# Target band gap of Mg3ZnO4 (Pmm2): determination of the biaxial strain in the (010) plane

The biaxial strain in the (010) plane is sought at which Mg3ZnO4 (Pmm2) has a band gap of 3.800 eV within 0.010 eV. Each run is an HSE06@PBE calculation in GPAW. The structures used here are those relaxed with PBEsol. The choice of setting is restricted to -1.5, -0.75, 0, +0.75 and +1.5 %.

A first run at -0.75 % yields 3.727 eV. The value is too low. With only one run, the direction is unknown, so +0.75 % is tried next and gives 3.594 eV. By a straight line through the last two results, the target lies at about -1.57 %. Run at the nearest setting, -1.5 %: 3.800 eV. This meets the target within the tolerance, and no further runs are needed.